# Biaxial strain in the (11-20) plane as a control on the minimum optical phonon frequency of Cu (hcp)

Calculations with ADP in LAMMPS are used to determine the biaxial strain in the (11-20) plane at which Cu (hcp) has a minimum optical phonon frequency of 112.1 cm⁻¹, to within 0.6 cm⁻¹. No settings other than -2.4, -1.2, 0, +1.2 and +2.4 % were considered in the runs.

The first run, at -1.2 %, gives 113.9 cm⁻¹. The value is too high, but with only one point the direction is unclear. A run at 0 % gives 112.4 cm⁻¹. With the result now inside the tolerance, the search ends. It required two runs in all.